We search for the share of I replaced by Br that brings the lattice parameter a of CsRbSnI6 (F-43m) to 10.9651 Å within 0.0300 Å, using PBEsol in GPAW. The setup permits calculations at 0, 66.7, 83.3 and 100 % and at no other settings.

The search begins at 66.7 %, which gives 11.0255 Å. Too high. Since one point does not fix the direction, a second run at 100 % follows and yields 10.7180 Å. The runs at 66.7 % and 100 % enclose the target. A run at 83.3 %, between the two, yields 10.8921 Å. The search ends without a match. Settings 66.7 % and 83.3 % are neighbours and bracket the target of 10.9651 Å, yet both results fall outside the tolerance. Setting 66.7 % comes closest with 11.0255 Å. Linear interpolation between the two places the target at about 74 %.

All runs described so far appear in the table below in the order they were made.

```
share replaced (%)    a (Å)
66.7                11.0255
100                 10.7180
83.3                10.8921
```